Sought here is the biaxial strain in the (0001) plane that gives WMoO4 (P-6m2) a density of 8.70 g/cm³ within 0.02 g/cm³. The values come from PBE+D3(BJ) in VASP 6.6.1. Sampling is restricted to -3, -2, -1 and 0 %, with nothing in between.

Starting at 0 % yields 8.27 g/cm³. It is known that stretching a crystal usually lowers its density. With the current value too low, that points to -1 %, and the run there gives 8.41 g/cm³. By a linear estimate, the target lies at about -3.1 %. Running at the nearest setting, -3 %, yields 8.70 g/cm³. The target of 8.70 g/cm³ is met within the tolerance, and the search is complete after three runs.